**A search over pressure for the wanted lattice parameter a of ScP2S4I (P4/mmm)**

Which pressure brings the lattice parameter a of ScP2S4I (P4/mmm) to 4.36 Å? We accept anything within 0.01 Å. To find out, we run PET-MAD-S 1.6 in UPET 0.3.1. The catch is that runs exist for 0, 1.5, 3, 4.5 and 6 GPa and for nothing in between.

The search begins at 0 GPa, which gives 4.42 Å. Right now we are too high. From physics, pressure usually shortens the lattice parameters. So the next run should use 3 GPa. That run gives 4.36 Å. That is close enough to the target. The search took two runs.